Calculations at the PBE level in VASP are used here to find at which biaxial strain in the (001) plane the density of Si3Ge5Sn2 (Imm2) equals 4.53 g/cm³, within 0.01 g/cm³. For now, the runs are limited to the settings -2, -1, 0, +1 and +2 %.

A first run at 0 % comes out at 4.58 g/cm³.

So far the result is too high. It is known that stretching a crystal usually lowers its density. Following this, the search moves to +1 % and obtains 4.53 g/cm³. That is close enough to 4.53 g/cm³, and the search stops after two runs.